## Searching among crystals that contain caesium for a crystal with a chosen effective electron mass

Target for this search: an effective electron mass of 0.912 mₑ, within 0.040 mₑ, among 14 crystals that contain caesium. Candidates are calculated in turn with r2SCAN in GPAW 26.7.0.

Earlier calculations already provide minimum direct gap for all candidates, summarised in this table.

| candidate | structure | minimum direct gap (eV) |
|---|---|---|
| CsPbBr2Cl | P4/mmm | 2.0 |
| CsZnAs3O6 | R3 | 3.6 |
| CsPbI3 | cubic perovskite | 1.7 |
| Cs3HBr2 | P-6m2 | 3.5 |
| CsKGe2Br6 | Pm | 3.6 |
| Cs2SnI6 | Fm-3m | 0.4 |
| CsAu2Cl3 | Cmcm | 2.3 |
| CsBiF4 | R-3m | 5.1 |
| CsCdCl3 | cubic perovskite | 3.0 |
| CsRbSiI5Br | Imm2 | 0.5 |
| CsSrH3 | cubic perovskite | 3.3 |
| CsRbNaYCl6 | F-43m | 5.7 |
| CsKPbH6O6 | R3 | 2.9 |
| CsKHfH6O6 | R3 | 5.7 |

The choice of candidates draws on earlier results for crystals that contain caesium, in which those with a larger minimum direct gap mostly show a larger effective electron mass. Starting with Cs3HBr2, the calculation gives 0.441 mₑ. Too low. Next is CsRbNaYCl6, whose minimum direct gap of 5.7 eV is larger, with a result of 1.511 mₑ. From the last two results, a straight line points to a minimum direct gap of about 4.5 eV. Closest to that is CsBiF4, with 5.1 eV, which gives 1.258 mₑ. Too high. Next is CsZnAs3O6, whose minimum direct gap of 3.6 eV is smaller, with a result of 0.917 mₑ. Being within the tolerance, this crystal concludes the search.